We look for the biaxial strain in the (0001) plane at which Mo2Se3S (P3m1) has a strain normal to the plane of 0.615 %, within 0.100 %. The runs use SevenNet-0+D3(BJ) in SevenNet. Calculations exist for -1.5, -0.75, +0.75 and +1.5 % and for no other settings.

Starting at +0.75 % yields −0.557 %. So far the result is too low. We know that a crystal that is stretched in a plane usually gets thinner across it. This points to −1.5 %, which gives 1.190 %. A straight line through the last two points gives about −0.76 %. The nearest available setting is −0.75 %. It yields 0.590 %. This lies within the tolerance of the target. The search took three runs.